# A worked search: the Debye temperature of crystals of space group Im-3m

Which of 12 crystals of space group Im-3m had a Debye temperature of 134.6 K, within 10.0 K? To find out, we calculated the Debye temperature of one candidate at a time, using SevenNet-0 in SevenNet. Before starting, we collected the mean nearest-neighbour distance of every candidate from earlier calculations, as shown in the following table.

```
candidate    mean nearest-neighbour distance (Å)
Ba4HfSn3O12                               2.2681
Ba4ZrSn3O12                               2.2696
Hf3NbAl12                                 2.8624
AgMo7                                     2.7494
W3Sb7                                     2.8170
Cs4Sn3PbF12                               2.6012
Ba4Sn3PbO12                               2.2715
V3Sb7                                     2.8290
Na4Ta3NbO12                               2.1566
Nb4Co7Ge6                                 2.4815
Ta3NbAl12                                 2.8248
Ta7In                                     2.8887
```

Among crystals of space group Im-3m, a larger mean nearest-neighbour distance had mostly gone together with a lower Debye temperature in earlier results. This pattern helped us decide which candidate to try. We started with Na4Ta3NbO12. Its Debye temperature was 578.7 K. The result was above the target. We therefore picked Ta7In, with a larger mean nearest-neighbour distance of 2.8887 Å, and got 132.3 K. The value lay within the tolerance, so this crystal was the one, and the search was complete after two runs.